**Screening crystals that contain antimony for a target band gap**

Among 13 crystals that contain antimony, I looked for one with a band gap of 1.625 eV within 0.050 eV, calculating the band gap with r2SCAN+rVV10 in VASP 6.6.1 for one candidate at a time. The structures used here had been relaxed with PBEsol in advance.

The candidates and their known mean atomic masses are shown in the table below.

| candidate | structure | mean atomic mass (u) |
|---|---|---|
| GaAlSb2 | I-42d | 85.06 |
| TaNb3Ge4Sn2Sb2 | I4mm | 102.59 |
| Zn2SbBr | P3m1 | 83.11 |
| Al4InSb2As3 | R3m | 69.10 |
| Ca2SbCl | P3m1 | 59.34 |
| Al5BiSb4 | R3m | 83.09 |
| KBeSb | P6_3mc | 56.62 |
| Ga3Sb2P | I-4m2 | 80.61 |
| In4Sb3P | Pmm2 | 106.94 |
| Ga4InSb3P2 | R3m | 82.09 |
| Ga4Sb2AsP | Cm | 78.54 |
| In4SbAs3 | Cm | 100.73 |
| Al5GaSb6 | Pm | 77.93 |

Within crystals that contain antimony, earlier calculations show that the band gap mostly moves against the mean atomic mass, such that a higher mean atomic mass means a smaller band gap. The search followed this trend. The search opened with Ga4Sb2AsP, which yielded 0.588 eV. The value falls short of the target. I therefore chose a candidate with a lower mean atomic mass, namely Ca2SbCl (59.34 u), and obtained 1.619 eV. This agrees with 1.625 eV within the tolerance, so no further candidates needed to be examined.